Which of 12 crystals of space group R-3m has a minimum direct gap of 1.6 eV, within 0.1 eV? The minimum direct gap is calculated for one candidate at a time with PW91 in FLEUR MaX-R8.1. The crystal structures had been relaxed beforehand with PBEsol.

The table below gives the known mean atomic mass for every candidate.

```
candidate   mean atomic mass (u)
GaInN2                        53
Mg3ZnSn2O8                    36
NaInO2                        42
NaInSe2                       74
ScAgS2                        54
NaYSe2                        67
LiBiSe2                       93
Mg3ZnSi2O8                    23
Pb2SeS                       131
B                             11
LiScS2                        29
NaBiS2                        74
```

Earlier results for crystals of space group R-3m show that those with a higher mean atomic mass mostly have a smaller minimum direct gap. This relation guides the choice of the next candidate.

Pb2SeS is calculated first. Its minimum direct gap is 0.3 eV. The result is too low, so a crystal with a lower mean atomic mass is taken next: LiBiSe2, with a mean atomic mass of 93 u. It gives 1.0 eV. Drawing a straight line through the last two points gives a mean atomic mass of approximately 60 u. Among the candidates not yet calculated, ScAgS2 (54 u) is nearest, and it gives 1.6 eV. This candidate satisfies the target within the tolerance, which completes the search after three runs.